Which of 12 crystals that contain tin has a mean nearest-neighbour distance of 1.9491 Å, within 0.0200 Å? The mean nearest-neighbour distance is calculated for one candidate at a time with PBEsol+D3(BJ) in SIESTA. As a guide, the mean atomic mass of each candidate, already known, is listed in the following table.

```
candidate   structure  mean atomic mass (u)
CsLiSnN2        P-4m2                 57.31
SnS2           P6_3mc                 60.94
Cu2ZnSnSe4        I-4                 78.38
SnSiO4         Pmn2_1                 35.13
SnS2            Fd-3m                 60.94
ZnSnN2            R3m                 53.03
SrSnO3           Imma                 50.87
SnO2           P6_222                 50.24
SnSe2       CdI2 type                 92.22
CdSnO3            R32                 55.82
Cu2HgSnSe4        I-4                 95.28
ZnSnO2         P2_1/m                 54.02
```

A guide for the search comes from earlier results for crystals that contain tin. Within this group, a higher mean atomic mass mostly goes with a larger mean nearest-neighbour distance. The first candidate is SrSnO3, with a mean nearest-neighbour distance of 2.1476 Å. The result lies above the target, which points to a lower mean atomic mass. The next candidate is SnSiO4, with 35.13 u, and it gives 1.8647 Å. Since the value is too low, the next crystal should have a higher mean atomic mass. The choice is SnO2, at 50.24 u, and it yields 1.9621 Å. This meets the target: SnO2 gives 1.9621 Å. In all, three runs were needed.